Crystals that contain gallium screened by density

This search looked among 12 crystals that contain gallium for one with a density of 9.711 g/cm³, within 0.100 g/cm³. Candidates were calculated one after another using PBE in VASP. The following table lists the mean atomic mass of each candidate, which was known before any calculation.

| candidate | structure | mean atomic mass (u) |
|---|---|---|
| Ga4SbAs3 | P-4m2 | 78 |
| GaAlN2 | Cc | 31 |
| GaBiSe4 | I422 | 99 |
| Ga3Sb | I4/mmm | 83 |
| GaSb3 | Pmmm | 109 |
| GaSn2 | I4/mmm | 102 |
| GaSi2S2 | I4/mmm | 38 |
| GaAlAs2 | P-4m2 | 62 |
| GaTl2 | I4/mmm | 159 |
| GaN | P4_12_12 | 42 |
| GaAgP | P4/nmm | 70 |
| Ga4BAs3 | R3m | 64 |

Candidates were chosen using a trend seen in earlier results for crystals that contain gallium, where a higher mean atomic mass mostly came with a higher density.

The search started from Ga4SbAs3, which gave 5.135 g/cm³. Since the value was too low, GaTl2 was calculated next, as its mean atomic mass of 159 u was higher. The result was 9.684 g/cm³. The value was within the tolerance, so this crystal was taken as the result of the search.